# Finding the biaxial strain in the (001) plane that gives AlInAs2 (P-4m2) a chosen mean nearest-neighbour distance

The aim here is to find the biaxial strain in the (001) plane that gives AlInAs2 (P-4m2) a mean nearest-neighbour distance of 2.552 Å within 0.002 Å. All calculations were done with PBE in GPAW 26.7.0. Only 0, +1, +2 and +3 % can be used as settings.

I started at 0 %, which gives 2.540 Å. The value so far is too low. Since stretching a crystal usually moves its atoms apart, I moved to +1 %, which gave 2.549 Å. That moved the result toward the target without reaching it, so the next run was further along, at +2 %. It yields 2.558 Å. I could not find a setting within the tolerance. The target of 2.552 Å falls between the results for the adjacent settings +1 % and +2 %. The nearest result is that of +1 %, 2.549 Å. Linear interpolation between the two gives an estimate of about +1.3 % for the target.

I summarize every run from this section in the following table, in the order in which it was made.

```
strain (%)  mean nearest-neighbour distance (Å)
0                                         2.540
1                                         2.549
2                                         2.558
```